### Finding the share of Si replaced by Ge that gives Si (diamond) the wanted mean nearest-neighbour distance

For Si (diamond), which share of Si replaced by Ge gives a mean nearest-neighbour distance of 2.3674 Å within 0.0030 Å? Calculations with r2SCAN in GPAW 26.7.0 answer this. The run grid is fixed at 0, 12.5, 50, 75 and 100 %. Points between these settings cannot be run.

First run, at 50 %: 2.4070 Å. Too high. The direction is not yet known. A probe at 100 % gives 2.4600 Å.

By a straight line through the last two results, the target lies at about 13 %. Closest setting: 12.5 %. It gives 2.3669 Å. This falls within the tolerance, and the search is done.